Which of 10 crystals of space group R-3m had a band gap of 2.137 eV, to within 0.100 eV, was determined by calculating one candidate at a time with LDA (VWN) in FLEUR MaX-R8.1. The crystal structures had been relaxed beforehand with PBEsol.

The table below gave the known mean atomic mass of each candidate.

```
candidate   mean atomic mass (u)
KYTe2                         96
Li4PCl                        16
Li4InAgPb2                    83
GaAlN2                        31
AgSbTe2                      121
MnPt                         125
CaMgO2                        24
Cu6Au                         83
PbBi                         208
Mg3ZnO4                       25
```

Earlier results for crystals of space group R-3m had shown that those with a higher mean atomic mass mostly had a smaller band gap. This guided the choice of candidates.

1. The search started with KYTe2, for which the result was 1.095 eV.
2. This was too low, so a crystal with a lower mean atomic mass came next: GaAlN2, with 31 u. It gave 2.189 eV.

This crystal was the one sought, and no further candidates were examined.